The aim was to find the biaxial strain in the (001) plane at which the volume per atom of NaPd3 (I4/mmm) reached 15.62 Å³, within 0.01 Å³. Each run was a PBEsol calculation in GPAW 26.7.0. Only 0, +1, +2 and +3 % were available as settings for the runs.

At 0 %, the first result was 15.36 Å³.
At this point the result was too low. It is known that stretching a crystal usually gives it more volume, so the search moved to +2 %. This gave 15.54 Å³.
From the last two runs, a linear estimate placed the target near +2.9 %. The closest setting that could be used was +3 %, where the value was 15.61 Å³.
That value was close enough to 15.62 Å³, and the search stopped there, having taken three runs.